The task is set for CsPbBr3 (Pnma). At which biaxial strain in the (010) plane does its band gap come to 3.55 eV, within 0.01 eV? Calculations with HSE06@PBE in GPAW are used to answer this. A separate method, r2SCAN, was used earlier to relax the structures. Available settings: -1.5, -1, -0.5 and 0 %. No other settings can be run.

A first run at 0 % gives 3.66 eV. Too high a value was returned by the first run. That run had been made at an extreme setting. For this reason the remaining candidates all lie on one side, and −0.5 % is taken next. The result is 3.62 eV. The last two runs are joined by a straight line. It meets the target at about −1.38 %. At −1.5 %, the nearest setting, 3.55 eV is found. This is within the tolerance, and the search ends.